Finding the biaxial strain in the (10-10) plane at which Ti2GeC (P6_3/mmc) reaches a target phonon-limited resistivity at 300 K

The goal is a phonon-limited resistivity at 300 K of 19.11 μΩ cm for Ti2GeC (P6_3/mmc), within 0.10 μΩ cm, by adjusting the biaxial strain in the (10-10) plane. The runs below were done with r2SCAN in the unnamed code. Runs can be set up at 0, +0.5, +1 and +1.5 %, but not at any setting other than these.

At 0 % the result is 18.58 μΩ cm. At an end of the range, the first value was too low. There is nothing further out to try, so the search steps inward to +0.5 %, where the value is 19.14 μΩ cm. That falls within the tolerance around the target, which ends the search. Interpolated between the calculated points, the setting for exactly 19.11 μΩ cm is roughly +0.473 %.